This section seeks, among 11 crystals of space group Fm-3m, one whose transverse speed of sound is 1.874 km/s within 0.070 km/s. Each candidate is calculated in turn with PET-MAD-S 1.6 in UPET. Listed below is the mean atomic mass of each candidate, which is already known.

```
candidate  mean atomic mass (u)
K2SnI6                      106
Y6Tl2SiC                     98
Rb2PtI6                     125
Cs2CdPbF6                    70
BaSrGe6                      83
Ba2LaTaO6                    69
Cs2SnI6                     127
InAg7                       109
InPt7                       185
AlRe3                       146
Y6ZnGaC2                     69
```

As earlier results for crystals of space group Fm-3m show, those with a higher mean atomic mass tend to have a lower transverse speed of sound, which serves as a guide in choosing candidates.

A first calculation for Y6ZnGaC2 yields 3.376 km/s. To bring the value down, the next candidate is AlRe3, whose mean atomic mass is higher at 146 u. The result is 1.893 km/s. Since the result is close enough to the target of 1.874 km/s, this is the crystal sought, found after two runs.